For BaS (rock salt), the biaxial strain in the (001) plane is to be found at which the density equals 4.14 g/cm³ to within 0.01 g/cm³. The question is answered by calculations with PET-OMat-S+D3(BJ), using UPET. No settings other than 0, +0.8, +1.6 and +2.4 % were considered in the calculations.

The search is started at +1.6 %, where 4.20 g/cm³ is obtained.

The next run used +2.4 %, which gave 4.14 g/cm³. This setting was chosen on the side indicated by physics, since stretching a crystal usually lowers its density and the preceding value was too high.

The deviation from the target is within the tolerance. The search was therefore closed.